Worked exercise: screening crystals that contain cobalt for a given density of states near the Fermi level

Out of 12 crystals that contain cobalt, the aim was to find one with a density of states near the Fermi level of 1.04 states/eV per atom, allowing 0.03 states/eV per atom. Candidates were calculated one after another with PBEsol in GPAW.

Earlier calculations had given the volume per atom for every candidate. These values are collected in the following table.

```
candidate     structure  volume per atom (Å³)
Nb2Co5Ir           Amm2                  12.2
Al2CoPt          Pmc2_1                  13.5
Al4Co2PtRu         Cmmm                  12.5
CoPd5Ge3           Amm2                  14.3
CoNiSiGe           P2_1                  11.6
Co2NiPt            Cmmm                  11.8
Co2RhRu            P3m1                  12.1
FeCo2Ni           P-6m2                  10.6
Fe3Co              Pmm2                   9.9
BaFeCoAs2         I-4m2                  19.0
Fe2CoPd            Pmmm                  12.2
AlCo2       cubic Laves                  11.8
```

Among crystals that contain cobalt, earlier results showed that the density of states near the Fermi level was mostly lower where the volume per atom was larger. The search followed this trend. A first run was made for AlCo2, giving 1.27 states/eV per atom. Since the last result was too high, a candidate with a larger volume per atom was taken. For Al2CoPt (13.5 Å³), 0.58 states/eV per atom was obtained. The linear estimate from the last two runs was a volume per atom of about 12.4 Å³. Among the crystals left, Al4Co2PtRu, at 12.5 Å³, was nearest, and its calculation gave 0.37 states/eV per atom. The result for Al4Co2PtRu moved away from the target, against the rule of thumb, so volume per atom was not all that counted. The search went on. Since the value was below the target, the search moved to a smaller volume per atom with Co2RhRu, at 12.1 Å³, which gave 1.05 states/eV per atom. This crystal fell within the tolerance, so the search was complete after four runs.